The question for RbF (rock salt) is which pressure puts its maximum zone-centre phonon frequency without LO shift at 161.43 cm⁻¹, allowing 2.00 cm⁻¹ either way. We find out with PBEsol calculations in Quantum ESPRESSO. Only the settings 0, 1, 2 and 3 GPa were available for the calculations.

The search begins at 0 GPa, with a result of 146.52 cm⁻¹.

Our first run used the outermost setting there is, and the value it gave is too low. That leaves just one side to explore, so we move on to 1 GPa, which yields 160.63 cm⁻¹.

That is close enough to the target of 161.43 cm⁻¹, and the search stops after two runs.